### Finding a target density for SiGeSn2O8 (Cmm2) by varying the biaxial strain in the (010) plane

Our question is simple to state: what biaxial strain in the (010) plane brings the density of SiGeSn2O8 (Cmm2) to 5.90 g/cm³, to within 0.02 g/cm³? Calculations with PBE in VASP 6.6.1 will tell us. Runs are available at -1.5, 0, +1.5 and +3 % and at no other settings.

Our starting point is 0 %, which gives 6.05 g/cm³. The result is too high, and stretching a crystal usually lowers its density. Following that, we choose +3 % for the next run and obtain 5.76 g/cm³.

Drawing a straight line through the last two results, we expect the target near +1.6 %. We run at +1.5 %, the closest setting we can use, and get 5.90 g/cm³. This is within the tolerance of the target, so the search ends here after three runs.